NiPd2PtGe4 (Pm): mean nearest-neighbour distance against biaxial strain in the (001) plane

Aim: find the biaxial strain in the (001) plane at which NiPd2PtGe4 (Pm) has a mean nearest-neighbour distance of 2.4605 Å (tolerance 0.0010 Å). Method: PBE, run in VASP 6.6.1. Possible settings for the runs: -4.5, -3, -1.5 and 0 % only.

Starting at −3 % gives 2.4524 Å.

The result is too low, and stretching a crystal usually moves its atoms apart. Moved to −1.5 % accordingly, which gives 2.4604 Å.

This is close enough to 2.4605 Å, so the search ends here, after two runs.